The aim is to find the biaxial strain in the (10-10) plane at which the maximum zone-centre phonon frequency without LO shift of Mg (hcp) reaches 258.3 cm⁻¹, within 2.0 cm⁻¹. This is determined with PBE calculations in SIESTA 5.4.2. Runs are available at -1.5, 0, +1.5 and +3 % and at no intermediate or further settings.

At 0 %, the first calculation gives 249.6 cm⁻¹. This is too low. Since one run does not show which direction to go, a second run is made at +3 %. It gives 227.7 cm⁻¹.

A linear estimate from the last two results gives about -1.2 %. The closest setting that can be used is -1.5 %, and it gives 257.8 cm⁻¹. Since this is close enough to 258.3 cm⁻¹, the search is complete.